## Finding the biaxial strain in the (0001) plane that gives TiSn2Se3S3 (P3m1) a chosen mean nearest-neighbour distance

The biaxial strain in the (0001) plane is varied until the mean nearest-neighbour distance of TiSn2Se3S3 (P3m1) comes to 2.575 Å, within 0.001 Å. The runs use r2SCAN+D3(BJ) in VASP 6.6.1. The search is limited to the settings -2.4, -1.6, -0.8 and 0 %, since runs are possible there and nowhere else.

The first run, at 0 %, gives 2.581 Å. So far the result is too high. It is known that stretching a crystal usually moves its atoms apart. This points to −1.6 % as the next setting, which gives 2.567 Å. Drawing a straight line through the last two results puts the target near −0.69 %. The next run is at −0.8 %, the nearest setting available, and gives 2.574 Å. This is within the tolerance. The search is complete.